Target: a minimum direct gap of 4.70 eV ± 0.08 eV, sought among 8 crystals of space group C222. Each candidate is a separate MS2 calculation in VASP. All structures were relaxed with PBEsol in an earlier step, and were not relaxed again for these calculations.

The table below gives the known mean atomic mass for every candidate.

```
candidate	mean atomic mass (u)
TiSi2O6	22.23
Ge2SnO6	40.00
Cr2MoSi6	40.94
Si2SnO6	30.10
Si2CO6	18.24
SnC2O6	26.53
Zr2HfTiO8	44.73
Ti2SnO6	34.49
```

Earlier work on crystals of space group C222 suggests that their mean atomic masses and minimum direct gaps mostly move in opposite directions, a higher mean atomic mass going with a smaller minimum direct gap. That guided the selection here.

Starting with Ge2SnO6, the calculated minimum direct gap is 2.91 eV.

With the result too low, the next choice is SnC2O6, which has a lower mean atomic mass (26.53 u). The calculation gives 2.75 eV.

The result for SnC2O6 moved away from the target, against the rule of thumb, so mean atomic mass does not decide the matter on its own. The search continues. As the result falls short of the target, the next candidate has a lower mean atomic mass. Si2CO6 (18.24 u) yields 6.54 eV.

Taking the last two results as points on a straight line places the target at a mean atomic mass near 22.26 u. With 22.23 u, TiSi2O6 is the nearest remaining candidate. It gives 4.66 eV.

As this is close enough to the target of 4.70 eV, no further crystals were examined.